Runs in UPET 0.3.1 with PET-OMAD-S are used to find the biaxial strain in the (0001) plane at which the volume per atom of ScAuGe (P6_3mc) comes to 18.042 Å³, to within 0.020 Å³. Calculations are limited to -1, -0.5, 0, +0.5 and +1 %.

The first run, at 0 %, gives 18.157 Å³. The value so far is too high. Since stretching a crystal usually gives it more volume, the next setting is -1 %, on the side this points to. It gives 17.918 Å³. The last two runs, joined by a straight line, point to about -0.48 %. The run is made at -0.5 %, the nearest setting, and gives 18.036 Å³. The result is within the tolerance. The search is complete after three runs.